## Tuning the volume per atom of Si2GeSn (R3m) by biaxial strain in the (10-10) plane

At which biaxial strain in the (10-10) plane does Si2GeSn (R3m) have a volume per atom of 23.5 Å³, within 0.1 Å³? We answer this question with PET-MAD-S 1.6 calculations in UPET. Our runs are limited to the settings -3, -1.5, 0, +1.5 and +3 %.

At 0 %, our first run yields 24.1 Å³.

So far the result is too high. We know that stretching a crystal usually gives it more volume. This points to -1.5 %, which yields 23.7 Å³.

The direction is right but the step is too small. At -3 %, further along, the result is 23.2 Å³.

The search ends here without a setting that works. Between -3 % and -1.5 % the result crosses 23.5 Å³, but both values fall outside the tolerance. Of the two, -1.5 % comes closest with 23.7 Å³. A straight line between them hits the target at roughly -2.1 %.